# Screening crystals that contain tin by band gap

The question was which of 9 crystals that contain tin has a band gap of 0.223 eV, to within 0.030 eV. I calculated the band gap for one candidate at a time with LDA in CP2K 2026.2. For the geometries, I used structures that had been relaxed with PBE+D3(BJ) beforehand.

The mean atomic mass of each candidate, which was already available, is shown in the table that follows.

```
candidate	structure	mean atomic mass (u)
SnSeS	P3m1	76.58
MgSn5O6	Cm	59.49
MgSn5O6	Pm	59.49
TiSn2Se2S4	P-3m1	63.50
MoSnTe4	P2_1/m	120.84
VSnSeS3	P3m1	57.47
Sn2TeS3	Pm	76.87
MgSnO2	Pmm2	43.75
Sn2SeS3	P2_1/m	68.76
```

Past results for crystals that contain tin show the mean atomic mass and band gap moving in opposite directions for the most part, with a higher mean atomic mass generally meaning a smaller band gap. That shaped the order of the search.

MgSnO2 was calculated first and gave a band gap of 1.308 eV.

That is too high, so the next candidate had a higher mean atomic mass: SnSeS, at 76.58 u. It gave 0.219 eV.

This crystal fits the target, so no further candidates needed checking.